### Finding the strain along [111] under uniaxial stress that gave AlIr (CsCl type) a set density

The question was at which strain along [111] under uniaxial stress the density of AlIr (CsCl type) came to 13.47 g/cm³, within 0.01 g/cm³. This was answered by MACE-MPA-0 calculations in MACE 0.3.16. The runs were limited to -3, -2, -1 and 0 %. No other settings were possible.

A first calculation at 0 % gave 13.35 g/cm³.

The value so far was too low. Since stretching a crystal usually lowers its density, the next run used -2 %, on the side this pointed to, and gave 13.47 g/cm³.

The search ended here, since the result was inside the tolerance. Total: two runs.